At what biaxial strain in the (0001) plane does the mean nearest-neighbour distance of InGeTe3 (R-3) come to 2.618 Å, within 0.002 Å? Calculations with r2SCAN+D3(BJ) in VASP answer this. The computed data cover only the settings -4.5, -3, -1.5 and 0 %.

A first calculation at 0 % yields 2.630 Å. With the current value too high, the search moves to -1.5 %, because stretching a crystal usually moves its atoms apart. This setting gives 2.618 Å. This meets the target within the tolerance and concludes the search.